I now ask what biaxial strain in the (001) plane brings the isotopically pure lattice thermal conductivity at 300 K of Mg2GeO4 (spinel) to 30 W/(m K), allowing a tolerance of 1 W/(m K). To find out, I carried out a series of PET-MAD-S 1.6 calculations in UPET. The available data are limited to the settings 0, +0.75, +1.5 and +2.25 %.

I started the search at 0 %, where the value comes out as 34 W/(m K).
I began at one end of the range of settings, and the result there was too high. All remaining candidates lie on the opposite side, so the second run uses +0.75 %. It gives 31 W/(m K).
The result falls within the tolerance, and two runs were enough to reach it.